**Determination of the share of Ir replaced by Rh that sets the bulk modulus of AlIr (CsCl type)**

For AlIr (CsCl type), the share of Ir replaced by Rh is varied until the bulk modulus equals 220.66 GPa within 2.00 GPa. Each run uses PBEsol in Quantum ESPRESSO. The available settings are restricted to 0, 25, 50, 75 and 100 %.

The first run, at 0 %, gives 247.50 GPa. Because the starting setting lies at the edge of the range and its result is too high, the remaining settings all lie on one side. Of these, 25 % is run next and yields 238.37 GPa. A straight line through the last two runs reaches the target at about 73 %. The nearest available setting is 75 %, which gives 221.57 GPa. This is within the tolerance of the target, and the search stops after three runs.